Reaching a wanted band gap in LiPSe2 (Cc) by adjusting the biaxial strain in the (100) plane

We now ask at which biaxial strain in the (100) plane the band gap of LiPSe2 (Cc) reaches 0.949 eV, to within 0.009 eV, and we answer this with calculations using WC in ABINIT. The crystal structures used here had been relaxed beforehand with PBE. The only settings at which we can run the calculation are 0, +0.8, +1.6 and +2.4 %.

At 0 %, the first calculation gives a value of 0.818 eV. A value that is too low at an end of the range tells us which way to go, since settings exist on one side only. The next step is +0.8 %, and this run gives 0.882 eV. Fitting a straight line to the last two points, we expect the target at about +1.64 %, so the next run is at +1.6 %, the nearest available setting. It yields 0.952 eV. This meets the target of 0.949 eV within the tolerance, which brings the search to an end.